# Tuning the density of Ti (P6/mmm) through the strain along [1-100] under uniaxial stress

This section searches for the strain along [1-100] under uniaxial stress at which Ti (P6/mmm) has a density of 4.709 g/cm³, within 0.006 g/cm³. The runs use r2SCAN in VASP 6.6.1. Results are available for -2.4, -1.2, 0, +1.2 and +2.4 %, and nowhere in between.

A first calculation at 0 % yields 4.667 g/cm³. So far the result is too low, and stretching a crystal usually lowers its density. This points to -1.2 % as the next setting. It gives 4.696 g/cm³. The last step went the right way but not far enough, so the next run goes further, to -2.4 %. It gives 4.725 g/cm³. The search ends without a match. Results for the neighbouring settings -2.4 % and -1.2 % enclose the target of 4.709 g/cm³, yet both fall outside the tolerance. Of the two, -1.2 % comes closest, at 4.696 g/cm³. Linear interpolation places the target at about -1.7 %.